The question is at which pressure the mean nearest-neighbour distance of Sr3ZrHfTiO9 (Amm2) reaches 2.065 Å, within 0.002 Å. I answered it with calculations using LDA in VASP 6.6.1. Keep in mind that calculations could only be done for 0, 3, 6 and 12 GPa.

First try: 6 GPa, which gives 2.083 Å. Given that pressure usually brings the atoms closer together and that the result is too high, 12 GPa is next. That run returned 2.066 Å. With that, the target is met within tolerance and no further runs are needed.